For Mg2TeS (P4/mmm), which pressure gives a volume per atom of 21.080 Å³? Within 0.100 Å³ is close enough. Calculations with MACE-MPA-0 in MACE will tell. Bear in mind that the runs are limited to 0, 2, 4 and 8 GPa.

At 0 GPa, the starting point, the value is 22.451 Å³.

The current value is too high. It is known that pressure lowers the volume per atom. This points towards 4 GPa, which gives 21.093 Å³. This is within the tolerance, so the search ends.